For ZrHfNb2O8 (Amm2), the biaxial strain in the (001) plane is varied until the volume per atom is within 0.030 Å³ of 10.826 Å³. The runs use PBEsol in VASP. No runs can be made at settings other than -2, -1, 0, +1 and +2 %.

At 0 %, the first calculation gives 10.605 Å³. The value so far is too low. Since stretching a crystal usually gives it more volume, the next setting is +2 %, which gives 10.930 Å³. A straight line through the last two runs reaches the target at about +1.4 %. The nearest available setting is +1 %, which gives 10.765 Å³. The results for +1 % and +2 % enclose 10.826 Å³, yet both fall outside the tolerance, and these two settings are neighbours. The best available result is therefore 10.765 Å³, from +1 %. On a straight line between the two, the target is reached at about +1.4 %.